For YIn3N4 (Cmmm), the biaxial strain in the (100) plane is varied until the in-plane stress is within 0.500 GPa of 4.614 GPa. The runs use PBE in VASP 6.6.1. Only the following settings can be computed: -1.5, -0.75, +0.75 and +1.5 %.

The initial run is at +0.75 %. It gives 2.360 GPa.

So far the result is too low. It is known that more stretching needs more tensile stress. This points to +1.5 % as the next setting, and it gives 4.653 GPa.

This run is within the tolerance. No further settings are tried.